Screening crystals that contain lanthanum by extinction coefficient at 193 nm

Among 8 crystals that contain lanthanum, we look for an extinction coefficient at 193 nm of 1.24, within 0.02. Calculations with PBEsol in VASP test the candidates one after another. Below is the minimum direct gap of each candidate, taken from earlier calculations.

| candidate | structure | minimum direct gap (eV) |
|---|---|---|
| LaGaO3 | cubic perovskite | 3.562 |
| LaAl2BiO6 | P-3m1 | 2.472 |
| LaTaSn2O6 | Fm-3m | 1.175 |
| LaLuO3 | Pnma | 4.161 |
| La2AlInO6 | R-3 | 4.287 |
| LaLuAl2O6 | P-3m1 | 3.632 |
| LaSO | Cmce | 1.938 |
| LaYO3 | cubic perovskite | 2.045 |

The choice is guided by earlier results. In crystals that contain lanthanum, a larger minimum direct gap mostly comes with a lower extinction coefficient at 193 nm.

First up: LaAl2BiO6, with an extinction coefficient at 193 nm of 0.94. The value is below the target. Next is LaTaSn2O6, with a smaller minimum direct gap of 1.175 eV. It gives 1.68. By a straight line through the last two points, the target needs a minimum direct gap near 1.946 eV. LaSO is closest, at 1.938 eV, and gives 1.38. Next comes a linear estimate: a minimum direct gap of about 2.294 eV. That points to LaYO3, whose minimum direct gap is 2.045 eV. It gives 1.23. The result matches 1.24 within the tolerance. The search among the crystals stops here.